For ZrMoN2 (P-6m2), we search for the biaxial strain in the (0001) plane that gives a density of 7.874 g/cm³, within 0.020 g/cm³. Each run uses PBE in VASP 6.6.1. We pick the answer from -1.5, -0.75, 0, +0.75 and +1.5 %, because those are the only settings we can run.

Our first run uses 0 % and returns 7.970 g/cm³. The current value is too high. Physics tells us that stretching a crystal usually lowers its density. On that basis we pick +1.5 % next and get 7.801 g/cm³. From the last two runs, a linear estimate gives about +0.85 %. The nearest setting we can use is +0.75 %, and it gives 7.885 g/cm³. With 7.885 g/cm³ at +0.75 %, the search ends after three runs.